Among 10 crystals that contain carbon, the aim was a formation energy of -0.222 eV/atom to within 0.050 eV/atom. Each candidate was calculated in turn with PBE in GPAW 26.7.0. From earlier calculations, the candidates had the following values of volume per atom:

<table>
<tr><th>candidate</th><th>structure</th><th>volume per atom (Å³)</th></tr>
<tr><td>Si7Ge2C</td><td>Cm</td><td>18.65</td></tr>
<tr><td>Ge13C3</td><td>Cm</td><td>19.31</td></tr>
<tr><td>HfTa2NbV2C4</td><td>Pm</td><td>12.36</td></tr>
<tr><td>HfSiC2</td><td>R3m</td><td>13.38</td></tr>
<tr><td>TiC</td><td>zinc blende</td><td>13.22</td></tr>
<tr><td>LuGa2Ni2C</td><td>I4/mmm</td><td>15.07</td></tr>
<tr><td>Ge2CSO</td><td>Cc</td><td>18.28</td></tr>
<tr><td>CaFeCO2</td><td>P4/mmm</td><td>11.37</td></tr>
<tr><td>Ta2Nb2CN3</td><td>P-6m2</td><td>11.06</td></tr>
<tr><td>GeSnPb6C4</td><td>C2</td><td>24.08</td></tr>
</table>

The choice was guided by earlier results for crystals that contain carbon: a larger volume per atom mostly went with a higher formation energy.

1. First, Ta2Nb2CN3 was calculated and gave -0.835 eV/atom.
2. The result was below the target, so LuGa2Ni2C came next, at a larger volume per atom of 15.07 Å³. It gave -0.176 eV/atom.

With this result the crystal was identified, and the search was complete.